The exercise asked at which biaxial strain in its plane the effective hole mass of GaInSe2 (single layer) reached 2.59 mₑ, within 0.06 mₑ. Calculations with PBE in GPAW were used to answer it. The available settings were -0.75, 0, +0.75 and +1.5 %, and no calculations were made between or beyond them.

A first run was made at 0 %. It gave 3.18 mₑ. As the first value was too high and its trend unknown, a second run was made at -0.75 %, which gave 3.84 mₑ. A straight line through the last two runs reached the target at about +0.67 %. The nearest available setting was +0.75 %, which gave 3.16 mₑ. The linear estimate from the last two runs was about +2.01 %. The closest setting available was +1.5 %, and it gave 2.61 mₑ. This was within the tolerance of the target, and the search ended after four runs.